## Screening crystals of space group P2/m for a target Young's modulus

For 11 crystals of space group P2/m I look for a Young's modulus of 56.85 GPa, allowing 10.00 GPa. The Young's modulus is calculated in UPET 0.3.1 with PET-OMat-S+D3(BJ), one candidate after another. The following table collects the mean nearest-neighbour distances of the candidates, taken from earlier calculations.

```
candidate    mean nearest-neighbour distance (Å)
BiSbTeSe2                                  2.899
ScAlIn2N4                                  2.183
MgZnCl4                                    2.479
Sb4Se3S3                                   2.743
ZnCdCl4                                    2.509
Sb4Te5Se                                   3.004
FeSeS                                      2.266
SnPbI4                                     3.198
Sc5AlN6                                    2.186
CaYScTe2Se2                                2.794
GeSnS4                                     2.461
```

The choice is guided by a trend seen earlier for crystals of space group P2/m. Where the mean nearest-neighbour distance is larger, the Young's modulus is mostly lower. SnPbI4 comes first and gives 16.29 GPa. The value falls short of the target. Next comes Sb4Te5Se, with a smaller mean nearest-neighbour distance of 3.004 Å, and it gives 39.12 GPa. A linear estimate from the last two results places the target near a mean nearest-neighbour distance of 2.853 Å. The closest remaining candidate is BiSbTeSe2 (2.899 Å). It gives 46.91 GPa. This crystal meets the target of 56.85 GPa, so the search ends here.